## Selecting one of the crystals that contain oxygen by its band gap

Which of 10 crystals that contain oxygen has a band gap of 2.7 eV, within 0.2 eV? The band gap is calculated for one candidate at a time, with HSE03 in the unnamed plane-wave code. Structure relaxation was done earlier, with PBEsol. Each candidate's mean atomic mass is known beforehand, as listed below.

\begin{tabular}{lrr}
\hline
candidate & structure & mean atomic mass (u) \\
\hline
MgZnHgO3 & P3m1 & 56.4 \\
CaZnO2 & P-4m2 & 34.4 \\
BaCaNb2O6 & P4/mmm & 45.9 \\
SiO2 & P4\_12\_12 & 20.0 \\
ScAl2GaO6 & Cm & 26.5 \\
Cd4SiGeO8 & I-4 & 48.5 \\
ZnO & wurtzite & 40.7 \\
CaMgZnO3 & P3m1 & 29.6 \\
Al2SiGeO7 & Cm & 24.2 \\
Nb2VWO8 & Cmm2 & 45.7 \\
\hline
\end{tabular}

Earlier results for crystals that contain oxygen show that those with a higher mean atomic mass mostly have a smaller band gap. This trend guided the choice of candidates.

The search begins with Nb2VWO8, which gives 0.0 eV.

This falls short of the target. CaZnO2 is chosen next, since its mean atomic mass of 34.4 u is lower. The result is 2.6 eV.

This is the crystal that was looked for. No further crystals were checked.